Search among crystals that contain gallium for a wanted effective hole mass

Among 12 crystals that contain gallium, we looked for a crystal with an effective hole mass of 0.27 mₑ, within 0.04 mₑ. Each candidate was calculated separately with PBEsol in VASP.

The minimum direct gap of each candidate was already known from earlier calculations and is listed below.

```
candidate	structure	minimum direct gap (eV)
GaAlAs2	Pm	0.88
MgScGaO4	R3m	3.28
AlGaInAs3	Cm	0.52
Al3Ga2In3P8	Cm	1.37
Ga3CuP2Se2	P-4m2	0.45
Al2GaIn2P5	Imm2	1.42
Al3Ga2AsP4	Imm2	1.44
Ga4As3P	Pc	0.73
AlGa4As2P3	Cm	1.42
Ga2In3P5	Imm2	0.85
AlGaBi2O6	P-6m2	1.60
Ga3SbP2	Imm2	0.64
```

The choice of the next candidate followed earlier results for crystals that contain gallium, in which a larger minimum direct gap was mostly accompanied by a larger effective hole mass.

Al2GaIn2P5 was taken first, and its effective hole mass came out at 0.38 mₑ. With the result too high, we chose Al3Ga2In3P8, whose minimum direct gap of 1.37 eV was smaller. Its calculation gave 0.25 mₑ. This was the crystal we had been looking for, and the search ended there.